The aim here is to find the strain along [001] under uniaxial stress at which the volume per atom of YSc2AlN4 (I4/mmm) reaches 11.465 Å³, within 0.010 Å³. This is done with calculations using PET-MAD-S 1.6 in UPET. Calculations can only be carried out at the following settings: -3.6, -2.4, -1.2 and 0 %.

Starting at −1.2 %, the calculated value is 11.527 Å³. At this stage the value is too high. Since stretching a crystal usually gives it more volume, the search moved to −3.6 %, and the calculation there gave 11.398 Å³.

The last two results suggest, using a straight line, that the target lies at about −2.4 %. The run at −2.4 %, the nearest available setting, gives 11.461 Å³. This is within the tolerance of the target, so the search ends here.

The table below lists all the runs described above, in the order in which they were made.

```
strain (%)	volume per atom (Å³)
-1.2	11.527
-3.6	11.398
-2.4	11.461
```